Finding the biaxial strain in the (001) plane that gives La2Ti2O7 (Cmc2_1) a chosen volume per atom

Problem: find the biaxial strain in the (001) plane for which the calculated volume per atom of La2Ti2O7 (Cmc2_1) lies within 0.01 Å³ of 12.92 Å³. Method: PET-OMat-S, in UPET. Only the following settings are available for runs: -2.25, -1.5, -0.75 and 0 %.

The first run, at 0 %, gives 13.03 Å³. Here stretching a crystal usually gives it more volume. With the value so far too high, that places the next run at −0.75 %, and the result there is 12.97 Å³. From a straight line through the last two points we estimate −1.38 %. The closest setting available is −1.5 %, giving 12.91 Å³. We have reached the target of 12.92 Å³ within the tolerance, which ends the search.

The following table gathers each run mentioned above, arranged in the order in which it was made.

| strain (%) | volume per atom (Å³) |
|---|---|
| 0 | 13.03 |
| −0.75 | 12.97 |
| −1.5 | 12.91 |